A series of PBE calculations in ABINIT was undertaken to establish the biaxial strain in the (11-20) plane at which the mean nearest-neighbour distance of Al5GaN6 (P31m) lies within 0.0010 Å of 1.8969 Å. The available settings are limited to -2, -1, 0, +1 and +2 %, and calculations at intermediate values are not possible.

The initial run was made at 0 % and produced 1.9065 Å. It is established that stretching a crystal usually moves its atoms apart. Given that the value so far is too high, the next setting to examine is -1 %, and its result is 1.8976 Å. The result is within the tolerance, so no further runs are required.